Looking among crystals that contain cadmium for a given mean nearest-neighbour distance

Aim: find which of 12 crystals that contain cadmium reaches a mean nearest-neighbour distance of 2.9197 Å, give or take 0.0200 Å. Method PBEsol, program VASP, one crystal at a time.

The candidates with their known mean atomic mass:

```
candidate           mean atomic mass (u)
CdAuPdPt (P2/m)                      153
Zn3CdSeS3 (Amm2)                      60
SrHfZnCd3Sb4 (Pm)                    116
InCdTeSe (P4/mmm)                    108
CdHg2Te3 (Cm)                        149
CdZnS2 (R3m)                          60
SrCd2S3 (Cmmm)                        68
Mg3CdTe2Se2 (Pmmm)                    75
Cd4Te3Se (Cc)                        114
Hf4CdPt (C2/m)                       170
CdGeAs4N2 (P-6m2)                     64
Al4Cd (R-3m)                          44
```

For crystals that contain cadmium, earlier results suggest that the mean nearest-neighbour distance is mostly larger where the mean atomic mass is higher. I pick candidates on that basis.

The first crystal I calculate is Cd4Te3Se, with a mean nearest-neighbour distance of 2.7268 Å. Since the value is too low, I pick CdAuPdPt, whose mean atomic mass is higher at 153 u. Result: 2.8190 Å. That is below the target. I move to a higher mean atomic mass and take Hf4CdPt (170 u), which gives 2.9003 Å. It matches 2.9197 Å within the tolerance, so this is the crystal I wanted.